# GaP (zinc blende): finding the pressure that gives a wanted lattice parameter a

At what pressure does the lattice parameter a of GaP (zinc blende) reach 5.484 Å, within 0.002 Å? Calculations with MS2 in GPAW 26.7.0 were used to find out. Calculations are available only at the following settings: 0, 0.5, 1 and 1.5 GPa.

The first run, at 0 GPa, gives 5.493 Å. The value so far is too high. Since pressure usually shortens the lattice parameters, the next setting to try is 0.5 GPa, which gives 5.483 Å. That meets the target within the tolerance, which ends the search after two runs. Interpolation between the runs gives about 0.450 GPa as the setting for exactly 5.484 Å.